At which biaxial strain in the (001) plane does the density of Ca6GeSnO2 (P4/mmm) come to 3.727 g/cm³, within 0.010 g/cm³? Calculations with PBEsol in Quantum ESPRESSO 7.5 answer the question. Runs exist only at the following settings: -1.2, 0, +1.2 and +2.4 %.

At 0 %, the first calculation yields 3.658 g/cm³.

So far the result is too low. Because stretching a crystal usually lowers its density, the next run uses −1.2 % and obtains 3.723 g/cm³.

This value falls within the tolerance of the target, so the search ends here after two runs.